We search 12 crystals of three elements for one whose density equals 4.17 g/cm³ within 0.08 g/cm³. Each candidate requires a calculation with PET-MAD-S 1.6+D3(BJ), carried out in UPET. The following table gives the known mean atomic mass of every candidate.

| candidate | structure | mean atomic mass (u) |
|---|---|---|
| Al4SbP3 | Amm2 | 40.3 |
| Mg3Cd5Te8 | Pm | 103.5 |
| Nb2Br3Cl5 | P1 | 60.3 |
| AlGa4P5 | R3m | 46.1 |
| Ga2SeS | P-3m1 | 62.6 |
| Al5As3P2 | I-4m2 | 42.2 |
| CaPbF4 | P4/nmm | 53.9 |
| Ga4SeS3 | P3m1 | 56.8 |
| SrCaF4 | P4/mmm | 33.9 |
| Sb4Se3S3 | P2/m | 82.0 |
| GaAl3N4 | P3m1 | 25.8 |
| RbMgF3 | cubic perovskite | 33.4 |

The choice is guided by earlier results for crystals of three elements, which show that those with a higher mean atomic mass mostly have a higher density.

Starting with Sb4Se3S3, the density is found to be 5.25 g/cm³.

The result exceeds the target. The next candidate therefore has a lower mean atomic mass: CaPbF4 (53.9 u), which gives 5.86 g/cm³.

The calculation for CaPbF4 does not follow the rule of thumb, since it moved away from the target. The mean atomic mass alone is therefore not decisive, and the search continues. Since the value lies above the target, GaAl3N4 follows, with its lower mean atomic mass of 25.8 u. It yields 4.06 g/cm³.

A straight line through the last two results puts the target at a mean atomic mass of about 27.5 u. Of the remaining candidates, RbMgF3 comes nearest (33.4 u), and it gives 4.21 g/cm³.

With this value the target of 4.17 g/cm³ is met within the tolerance, and this crystal is taken as the one sought.